Among 11 crystals of two elements, one with a maximum zone-centre phonon frequency without LO shift of 208.96 cm⁻¹, within 7.00 cm⁻¹, is sought. Calculations use PET-OMat-S in UPET, one candidate per run. For each candidate, the mean nearest-neighbour distance is available from earlier calculations. The values are as follows.

| candidate | structure | mean nearest-neighbour distance (Å) |
|---|---|---|
| CoCu | R-3m | 2.4919 |
| Zn2Ge | antifluorite | 2.6198 |
| NbAs | I4_1md | 2.6357 |
| NiRu3 | Pmmm | 2.5826 |
| TiIn | P4/mmm | 3.0011 |
| W5Ge3 | P6_3/mcm | 2.5858 |
| CoCu3 | Fm-3m | 2.4699 |
| CoAg | WC type | 2.7092 |
| CuSn2 | fluorite | 2.8138 |
| GeO2 | P3_221 | 1.7658 |
| La4Se3 | R-3m | 3.0345 |

The choice is guided by earlier results for crystals of two elements: where the mean nearest-neighbour distance is larger, the maximum zone-centre phonon frequency without LO shift is mostly lower.

The first candidate is CoCu3, with a maximum zone-centre phonon frequency without LO shift of 245.89 cm⁻¹.

To bring the value down, CoCu (mean nearest-neighbour distance 2.4919 Å, so larger) is tried: 270.48 cm⁻¹.

The rule of thumb fails for CoCu: its result is further from the target. Factors besides mean nearest-neighbour distance play a part. W5Ge3 follows, chosen for its larger mean nearest-neighbour distance of 2.5858 Å. Result: 300.88 cm⁻¹.

W5Ge3 shifted the value the wrong way. Mean nearest-neighbour distance does not account for everything here. To bring the value down, CoAg (mean nearest-neighbour distance 2.7092 Å, so larger) is tried: 212.48 cm⁻¹.

That meets the target within the tolerance. This crystal is the one sought, and the search ends here.